Task: find the strain along [0001] under uniaxial stress at which the mean nearest-neighbour distance of Ta2V2CrN5 (P3m1) reaches 2.094 Å, within 0.001 Å. Each run calculates the mean nearest-neighbour distance with PBEsol in VASP. The available settings are -0.5, 0, +0.5 and +1 %. Runs at other settings are not possible.

The search starts at 0 % with a result of 2.088 Å.

With the value too low, the search moves toward +1 % because stretching a crystal usually moves its atoms apart. That run gives 2.094 Å. The result lies within the tolerance of the target, and the search stops after two runs.